Using MACE with MACE-MPA-0, we calculate the elastic constant C12 of 11 crystals that contain carbon, one at a time, until one reaches 142.10 GPa within 6.00 GPa.

From earlier calculations, the candidates have the following values of formation energy.

<table>
<tr><th>candidate</th><th>structure</th><th>formation energy (eV/atom)</th></tr>
<tr><td>HfSi4C5</td><td>R3m</td><td>−0.114</td></tr>
<tr><td>GePbC</td><td>P3m1</td><td>0.853</td></tr>
<tr><td>GaFe3C</td><td>Pm-3m</td><td>−0.075</td></tr>
<tr><td>Ge3Sn5C4</td><td>P3m1</td><td>0.541</td></tr>
<tr><td>Nb3AlC2</td><td>P6_3/mmc</td><td>−0.576</td></tr>
<tr><td>TiZnCo6C2</td><td>P4/mmm</td><td>−0.143</td></tr>
<tr><td>Cr2FeSnC</td><td>P4/mmm</td><td>0.043</td></tr>
<tr><td>HfTa2C3</td><td>P-3m1</td><td>−0.816</td></tr>
<tr><td>Nb2SbC</td><td>P6_3/mmc</td><td>−0.463</td></tr>
<tr><td>Ti4CN3</td><td>P-3m1</td><td>−1.448</td></tr>
<tr><td>Ta2NbC3</td><td>P-3m1</td><td>−0.612</td></tr>
</table>

For crystals that contain carbon, earlier results suggest that the elastic constant C12 is mostly lower where the formation energy is higher, and the search follows this trend.

We start with HfTa2C3, which gives 193.47 GPa. To bring the value down, the search moves to a higher formation energy and takes TiZnCo6C2 (−0.143 eV/atom), which gives 122.30 GPa. A straight line through the last two results puts the target at a formation energy of about −0.330 eV/atom. The closest remaining candidate is Nb2SbC (−0.463 eV/atom), which gives 133.03 GPa. The last two results point, on a straight line, to a formation energy of about −0.733 eV/atom. The nearest remaining crystal is Ta2NbC3, with −0.612 eV/atom, giving 218.39 GPa. Fitting a straight line to the last two results gives a formation energy near −0.479 eV/atom. Running Nb3AlC2, at −0.576 eV/atom, yields 142.59 GPa. That matches the target of 142.10 GPa, so this is the crystal sought.